The task is to bring the maximum zone-centre phonon frequency without LO shift of CdSiAs2 (I-42d) to 417.4 cm⁻¹, within 0.9 cm⁻¹, by changing the biaxial strain in the (100) plane. Each run is a HISS calculation in the unnamed code. The choice is limited to -1, 0, +1 and +2 %. A run at a setting in between is not possible.

Our first calculation is at 0 %. It yields 411.2 cm⁻¹. Too low. With only one point, the direction is unclear. A run at +2 % gives 400.1 cm⁻¹. A linear estimate puts the target at about -1.1 %. We choose the nearest setting, -1 %. The run gives 417.1 cm⁻¹. This meets the target. The search is over after three runs.